## Search for the biaxial strain in the (001) plane that gives AgI (rock salt) the wanted volume per atom

At which biaxial strain in the (001) plane does the volume per atom of AgI (rock salt) reach 27.05 Å³, within 0.04 Å³? This was determined with PBEsol calculations in VASP 6.6.1. At -0.8, 0, +0.8 and +1.6 %, and at no other setting, runs could be performed.

The search begins at 0 %, where the result is 26.79 Å³. So far the result is too low, and stretching a crystal usually gives it more volume. The search therefore moves to +1.6 %, where the value is 27.27 Å³. From a straight line through the two most recent results, the target should be met at roughly +0.87 %. At +0.8 %, the nearest available setting, the result is 27.03 Å³. With this value inside the tolerance, the search is complete.

In the table that follows, each run mentioned above appears in the order in which it was performed.

| strain (%) | volume per atom (Å³) |
|---|---|
| 0 | 26.79 |
| 1.6 | 27.27 |
| 0.8 | 27.03 |